The task is to find, among 14 crystals of three elements, a crystal with a maximum zone-centre phonon frequency without LO shift of 609.8 cm⁻¹ within 20.0 cm⁻¹. We use PBEsol+D3 in GPAW and treat the candidates one by one.

The starting point is the mean nearest-neighbour distance of each candidate, which earlier calculations supply as follows.

<table>
<tr><th>candidate</th><th>mean nearest-neighbour distance (Å)</th></tr>
<tr><td>GaBP2 (P3m1)</td><td>2.0743</td></tr>
<tr><td>GaIn2P3 (I-4m2)</td><td>2.4526</td></tr>
<tr><td>GaAlSb2 (P-4m2)</td><td>2.6413</td></tr>
<tr><td>LiGaS2 (R3m)</td><td>2.3773</td></tr>
<tr><td>GaInSe2 (R3m)</td><td>2.5414</td></tr>
<tr><td>GaAlAs2 (P-4m2)</td><td>2.4474</td></tr>
<tr><td>Ga2TeSe (R3m)</td><td>2.4901</td></tr>
<tr><td>Ga2AsP (P3m1)</td><td>2.3887</td></tr>
<tr><td>Cd2SeS (P-6m2)</td><td>2.7343</td></tr>
<tr><td>Zn3Te2Se (I-4m2)</td><td>2.5197</td></tr>
<tr><td>BaSnO3 (cubic perovskite)</td><td>2.2258</td></tr>
<tr><td>Ga2SeS (P-6m2)</td><td>2.3948</td></tr>
<tr><td>NaBeSb (P6_3/mmc)</td><td>2.6733</td></tr>
<tr><td>CsZnCl3 (cubic perovskite)</td><td>2.6739</td></tr>
</table>

The choice of the next candidate follows a trend seen in earlier results for crystals of three elements: a larger mean nearest-neighbour distance mostly comes with a lower maximum zone-centre phonon frequency without LO shift.

The first candidate is GaIn2P3, and its maximum zone-centre phonon frequency without LO shift comes out as 354.6 cm⁻¹. Since the result falls short of the target, the next candidate has a smaller mean nearest-neighbour distance. We take BaSnO3 (2.2258 Å) and find 623.1 cm⁻¹. With this crystal the search reaches its goal. It takes two runs in all.